Here the target is a mean nearest-neighbour distance of 2.3845 Å, within 0.0400 Å. There are 16 crystals of space group P3m1 to choose from. We work through them one at a time with r2SCAN+rVV10 in VASP.

We start from the mean atomic mass, which is known for all candidates:

| candidate | mean atomic mass (u) |
|---|---|
| Ag2PbAsI | 125.0 |
| LiGaTe2 | 83.0 |
| Ga2PN | 46.1 |
| Si6GeC5 | 25.1 |
| MgGeN2 | 31.2 |
| SiGe | 50.4 |
| LiAlTe2 | 72.3 |
| BeHgS2 | 68.4 |
| PtTeO | 112.9 |
| Hg4Se3S | 133.9 |
| NbReTe3S | 115.7 |
| LiInTe2 | 94.2 |
| GePb | 139.9 |
| Ag2PbSbI | 134.3 |
| SrAlSiH | 35.9 |
| Zr2SeS3 | 59.6 |

Earlier work on crystals of space group P3m1 helps here. In those crystals, the mean nearest-neighbour distance mostly rises as the mean atomic mass rises. So we pick candidates accordingly. SrAlSiH comes first. Its mean nearest-neighbour distance is 2.1082 Å. A higher mean atomic mass should bring the value up. So we try LiAlTe2, at 72.3 u. The result is 2.7497 Å. A straight line through the last two results puts the target at a mean atomic mass of about 51.6 u. Of the candidates left, SiGe comes nearest, at 50.4 u, and it gave 2.3846 Å. That matches 2.3845 Å. The search ends after three runs.